At which biaxial strain in the (001) plane does the mean nearest-neighbour distance of LaAlO3 (Imma) equal 2.037 Å, within 0.001 Å? Calculations with PBE in Quantum ESPRESSO settle it. The search is limited to 0, +1.2, +2.4 and +3.6 %. Runs cannot be made at any other setting.

The search starts at 0 %. The result is 2.033 Å. The value so far is too low. It is known that stretching a crystal usually moves its atoms apart. The next setting is therefore +2.4 %. It gives 2.046 Å. A linear estimate from the last two runs points to about +0.7 %. The closest setting that can be used is +1.2 %. The result there is 2.039 Å. The target, 2.037 Å, sits between two neighbouring settings. These are 0 % and +1.2 %. Each result is outside the tolerance. +1.2 % gives the nearer value, 2.039 Å. Interpolating between them gives roughly +0.8 %.